Finding the share of Ga replaced by Al that gives HfZn3Ga3 (R-3m) a chosen density

We seek the share of Ga replaced by Al at which HfZn3Ga3 (R-3m) has a density of 7.6 g/cm³, to within 0.1 g/cm³, and we use HSE06 in the unnamed plane-wave code to find it. The calculations cover only the settings 0, 33.3, 66.7 and 100 %.

We start the search at 100 %, which gives 5.9 g/cm³. With the first run at the outermost setting and its value too low, all remaining settings lie on a single side. The calculation therefore continues with 66.7 %, which yields 6.5 g/cm³. A straight line through the last two runs reaches the target at about 6 %. The nearest available setting is 0 %, and it gives 7.6 g/cm³. With this value inside the tolerance, the search stops. It takes three runs in all.